Here we have 9 crystals that contain mercury, and we want the one whose longitudinal speed of sound is 3.13 km/s, within 0.04 km/s. We'll compute longitudinal speed of sound candidate by candidate with PBEsol in the unnamed code. The table below collects the mean nearest-neighbour distance of the candidates, as found in earlier calculations.

```
candidate     structure  mean nearest-neighbour distance (Å)
AlAgHg2Te4        I-42m                                 2.70
Cu2HgSiS4         I-42m                                 2.23
ZnCd2HgSe4           Cm                                 2.54
Mg2ZnHgTe2S2       Fmm2                                 2.48
InAgHg2Te4        I-42m                                 2.77
MgHgS2            I-42d                                 2.47
CdHg2Se2S        Cmc2_1                                 2.57
CuAgHgSiTe4         I-4                                 2.60
Hg4Se3S            P3m1                                 2.61
```

For crystals that contain mercury, a larger mean nearest-neighbour distance has mostly gone with a lower longitudinal speed of sound in earlier results, so that's a useful guide here.

1. First up is InAgHg2Te4: 2.99 km/s.
2. This is too low. A crystal with a smaller mean nearest-neighbour distance is next. This is AlAgHg2Te4, with a mean nearest-neighbour distance of 2.70 Å. It gives 3.13 km/s.

That matches the target of 3.13 km/s within the tolerance, so this crystal is the one we wanted.